Which of 12 crystals that contain silicon has a minimum direct gap of 5.534 eV, within 0.100 eV? We calculate the minimum direct gap with r2SCAN in GPAW 26.7.0, one candidate at a time. The atomic positions and cell shapes were relaxed with PBE first. We already know the mean atomic mass of all candidates. They are listed below.

| candidate | structure | mean atomic mass (u) |
|---|---|---|
| HfSi2Ge3N8 | Pm | 40.3 |
| HfSiO4 | Cmmm | 45.1 |
| MgSiSb2 | Pna2_1 | 74.0 |
| HfSiGeS6 | P2 | 52.4 |
| ZnSiN2 | R3m | 30.4 |
| MgZnSiGeO6 | R3 | 28.6 |
| Ru2SiGe | P2_1 | 75.7 |
| MgSiAs2 | I-42d | 50.6 |
| SiGe | Pnma | 50.4 |
| MgSiP2 | I-42d | 28.6 |
| SiGeSnS6 | Cc | 45.8 |
| Si2GeO6 | C2 | 25.0 |

For crystals that contain silicon, a higher mean atomic mass mostly goes with a smaller minimum direct gap, according to earlier results. This helps us decide which candidate to try.

1. First we calculate SiGeSnS6 and obtain 2.186 eV.
2. We need a higher result, which points to a lower mean atomic mass. Si2GeO6, with 25.0 u, gives 5.478 eV.

That is close enough: Si2GeO6 gives 5.478 eV. The search is finished after two runs.